Finding a target effective hole mass among crystals of three elements

This entry follows a search among 10 crystals of three elements for an effective hole mass of 1.90 mₑ, to within 0.07 mₑ. Each candidate was calculated in turn with revTPSS in VASP. Earlier calculations give the following values of band gap for the candidates.

| candidate | structure | band gap (eV) |
|---|---|---|
| Ca2Ta2O7 | Fd-3m | 2.36 |
| AlIn4P5 | I-4m2 | 1.07 |
| ZrTiO4 | I4_1md | 2.39 |
| TlReS4 | I4_1/amd | 0.77 |
| HfSnO4 | I4_1/a | 3.10 |
| CaZn2N2 | P-3m1 | 0.65 |
| La2Sn2O7 | Fd-3m | 2.90 |
| Al3Sb2As | P3m1 | 0.62 |
| Sc3GaN4 | P-43m | 1.93 |
| BiFeO3 | R3m | 0.90 |

The choice is guided by earlier results for crystals of three elements. In these, crystals with a larger band gap mostly also have a larger effective hole mass.

First in line is La2Sn2O7. Its effective hole mass is 1.04 mₑ. Below the target, so the search turns to a larger band gap. For HfSnO4, with a band gap of 3.10 eV, the result is 1.93 mₑ. This crystal is the one we were looking for, so the search stops here.